## Searching among crystals that contain indium for a given heat capacity at 300 K

The task is to find, among 11 crystals that contain indium, a crystal whose heat capacity at 300 K is 21.10 J/(K·mol of atoms) within 0.10 J/(K·mol of atoms). Each candidate is calculated in turn with PBEsol, using VASP. We begin with the mean nearest-neighbour distance of each candidate, known from previous calculations and set out below.

| candidate | mean nearest-neighbour distance (Å) |
|---|---|
| LiInSi (half-Heusler) | 2.6833 |
| In4PN3 (P-43m) | 2.2330 |
| Ga2InP3 (P3m1) | 2.3798 |
| InBAs2 (R3m) | 2.2244 |
| LiIn2AgTe4 (I-4) | 2.7453 |
| AlIn2Sb3 (I-4m2) | 2.7512 |
| Sc6InSnC2 (Fm-3m) | 2.4330 |
| Li2InPd (F-43m) | 2.7323 |
| InO (I4/mmm) | 2.1961 |
| InP (wurtzite) | 2.5427 |
| InBP2 (R3m) | 2.1182 |

In earlier results for crystals that contain indium, those with a larger mean nearest-neighbour distance have mostly had a higher heat capacity at 300 K, so we choose candidates with this in mind.

1. For the first candidate, AlIn2Sb3, we obtain a heat capacity at 300 K of 23.82 J/(K·mol of atoms).
2. Too high, so a smaller mean nearest-neighbour distance is wanted. We take InO (2.1961 Å), which yields 21.14 J/(K·mol of atoms).

That matches the target of 21.10 J/(K·mol of atoms), so this crystal is the one sought.